At which share of Se replaced by I does the lattice parameter a of Hf2TeSe2S (P3m1) reach 3.726 Å, within 0.001 Å? Calculations with PBE+D3(BJ) in the unnamed code answer this. Calculations can be done at 0, 5.56, 12.5 and 25 % and at no other setting.

The search begins at 25 %, with a result of 3.729 Å. A value that is too high at the outermost setting leaves a single direction open. The search therefore continues with 5.56 % and obtains 3.722 Å. A straight line through the two latest results crosses the target near 16.7 %. The closest available setting is 12.5 %, and it yields 3.726 Å. The result lies close enough to 3.726 Å, so the search stops after three runs.